# Search of crystals of space group P-4m2 for a crystal of given maximum zone-centre phonon frequency without LO shift

This brief looks among 12 crystals of space group P-4m2 for one with a maximum zone-centre phonon frequency without LO shift of 146.47 cm⁻¹, with a tolerance of 20.00 cm⁻¹. Runs use PET-OMAD-S in UPET, one candidate at a time.

Below, I list the known mean atomic mass of every candidate.

```
candidate    mean atomic mass (u)
K2Ge2Br3Cl3                  57.0
AlIn3Sb4                    107.3
InBN2                        38.4
ScZnInC2                     49.8
Li3MgIn4                     63.1
HgCdTe2                     142.1
ZnPbTe2                     131.9
AlBAs2                       46.9
LuZnAlC2                     58.3
ScAlN2                       25.0
Na2InCuP2                    47.7
HfGe2Pb                     132.7
```

Among crystals of space group P-4m2, a higher mean atomic mass has mostly gone with a lower maximum zone-centre phonon frequency without LO shift in earlier results. This guides which candidate I try next.

Starting with Li3MgIn4, I obtain 315.66 cm⁻¹. Above the target, so the next candidate should have a higher mean atomic mass. AlIn3Sb4, at 107.3 u, gives 304.16 cm⁻¹. Too high. I pick HfGe2Pb, with a higher mean atomic mass of 132.7 u, and get 225.86 cm⁻¹. The result is above the target. Next is HgCdTe2, whose mean atomic mass is higher at 142.1 u. It gives 145.73 cm⁻¹. The result is close enough to 146.47 cm⁻¹. I take this crystal as the answer.